This section looks for the biaxial strain in the (001) plane at which the density of TaW6 (I4/mmm) comes to 18.76 g/cm³ (to within 0.03 g/cm³). The calculations use EAM in LAMMPS 22 Jul 2025. A run may be requested at -1.5, -0.75, 0, +0.75 and +1.5 %, but not at any other setting.

At 0 %, the starting point, the result is 18.93 g/cm³.
The current value is too high. It is known that stretching a crystal usually lowers its density, so the appropriate next step is +0.75 %, for which the value is 18.77 g/cm³.
This is within the tolerance of the target, and the search is complete.